Target: a band gap of 4.43 eV (tolerance 0.20 eV) among 10 crystals of space group P-1 that contain oxygen. I run PBEsol+D3(BJ) in GPAW on one candidate after another. Before these calculations I had relaxed all crystal structures with r2SCAN+D3(BJ). Known mean atomic mass of each candidate:

```
candidate    mean atomic mass (u)
P3H5O10                        14
CuSnH12N2O6                    14
As2PH5O10                      19
Te2H3C4NO                      31
As3H5O10                       22
AsP2H5O10                      17
In2Ge4O11                      41
AuO2F6                         38
Ga2Ge4O11                      36
Al2Ge4O11                      31
```

Among crystals of space group P-1 that contain oxygen, a higher mean atomic mass has mostly gone with a smaller band gap in earlier results, so I let the mean atomic mass guide my choice.

First candidate: As2PH5O10. Its band gap comes out as 3.91 eV.

The result is too low. Next is AsP2H5O10, with a mean atomic mass of 17 u, which is lower. It gives 4.39 eV.

This is the crystal I was looking for, and the search ends after two runs.